## Picking from films that contain rubidium the crystal closest to a target ionisation energy

We look among 10 films that contain rubidium for one whose ionisation energy is 3.9 eV, to within 0.1 eV. Each candidate is calculated separately with HSE06@PBE in GPAW. The geometries come from an earlier relaxation with PBEsol, not from the method used for the values. From earlier calculations, the band gap of each candidate is already known:

```json
[
  {"candidate": "Rb3I2Br(110)", "crystal structure": "P4/mmm", "film": "6.0 Å", "band gap (eV)": 4.33},
  {"candidate": "Rb2Na3I5(110)", "crystal structure": "–", "film": "11 Å, Rb at the surface", "band gap (eV)": 4.01},
  {"candidate": "RbInS2(110)", "crystal structure": "I-42d", "film": "5.2 Å", "band gap (eV)": 3.66},
  {"candidate": "Rb3Sr3C3S2O7F3(11-20)", "crystal structure": "–", "film": "8 Å, S at the surface", "band gap (eV)": 4.23},
  {"candidate": "Rb3Sb(0001)", "crystal structure": "P6_3/mmc", "film": "22.3 Å", "band gap (eV)": 0.71},
  {"candidate": "RbBSe3(010)", "crystal structure": "P2_1/c", "film": "18.4 Å", "band gap (eV)": 2.56},
  {"candidate": "RbTlO(100)", "crystal structure": "P4/nmm", "film": "12.7 Å", "band gap (eV)": 0.90},
  {"candidate": "RbC2N3(010)", "crystal structure": "Pbcm", "film": "9.8 Å", "band gap (eV)": 5.57},
  {"candidate": "RbSrCO3F(11-20)", "crystal structure": "–", "film": "8 Å, O at the surface", "band gap (eV)": 5.23},
  {"candidate": "RbH(110)", "crystal structure": "rock salt", "film": "10.5 Å", "band gap (eV)": 3.09}
]
```

Earlier results on films that contain rubidium link the two properties. Where the band gap is larger, the ionisation energy is mostly higher as well, and this guides which candidate to try. The first crystal calculated is Rb3Sr3C3S2O7F3(11-20). Result: 6.1 eV. Too high. So next a crystal with a smaller band gap: RbTlO(100), whose band gap is 0.90 eV. It gives 3.9 eV. That fits, so the search stops with this crystal after two runs.